This search looks for the share of Al replaced by Ga that gives YAl2N3 (Cmc2_1) a lattice parameter a of 10.2137 Å ± 0.0080 Å. The runs are made with PET-OMat-S in UPET. The available settings are limited to 0, 25, 50, 75 and 100 %.

At 0 %, the first calculation gives 10.1763 Å.
The first run used a setting at one end of the range. Its value was too low. Only settings on one side remain. The next run uses 50 %. It gives 10.2592 Å.
A straight line through the last two runs reaches the target near 23 %. The nearest available setting is 25 %, which gives 10.2158 Å.
The result is close enough to the target. No further runs are needed.